### Finding the biaxial strain in the (0001) plane that sets the mean nearest-neighbour distance of Al3AsP2 (P3m1)

We look for the biaxial strain in the (0001) plane at which Al3AsP2 (P3m1) has a mean nearest-neighbour distance of 2.347 Å. A deviation of up to 0.002 Å is accepted. Each run is a PBEsol calculation with VASP. Runs can be done at -3.6, -2.4, -1.2 and 0 % and nowhere else. Any answer has to come from one of these settings.

The first run, at -2.4 %, gives 2.361 Å.

The search stands at a value that is too high. It is known that stretching a crystal usually moves its atoms apart. Following that, the next setting is -3.6 %. It gives 2.347 Å.

That is within the tolerance of the target. The search ends here.